## Dependence of the density of MgCuO2 (P-6m2) on biaxial strain in the (0001) plane

For MgCuO2 (P-6m2), the biaxial strain in the (0001) plane is sought that gives a density of 4.620 g/cm³, with a tolerance of 0.010 g/cm³. All runs use r2SCAN in the unnamed code. Calculations can be carried out at the following settings only: -1, 0, +1 and +2 %.

An initial run at 0 % returns 4.597 g/cm³. The current result is too low. It is known that stretching a crystal usually lowers its density, so the search moves to -1 %, where the value is 4.653 g/cm³. The search ends without a match. Settings -1 % and 0 % are adjacent, and their results bracket the target of 4.620 g/cm³, yet both fall outside the tolerance. The closest is 0 %, giving 4.597 g/cm³. Linear interpolation between them places the target at about -0.4 %.